## Search for the pressure that yields a target lattice parameter c in CrNiSe2 (P-3m1)

A target lattice parameter c of 5.4573 Å for CrNiSe2 (P-3m1), within 0.0040 Å, is approached by varying the pressure, with each run computed using PBEsol in the unnamed plane-wave code. The accessible settings were limited to 0, 2.5, 5 and 7.5 GPa, and no intermediate values were considered.

The first run, at 0 GPa, gives 5.5468 Å. 2.5 GPa was tried next, because the value so far was too high and pressure usually shortens the lattice parameters. It gave 5.5144 Å. A linear estimate from the last two runs places the target near 6.9 GPa, so the closest available setting, 7.5 GPa, is used next and yields 5.4591 Å. With this value, the target of 5.4573 Å is reached within the tolerance after three runs, and the search was stopped.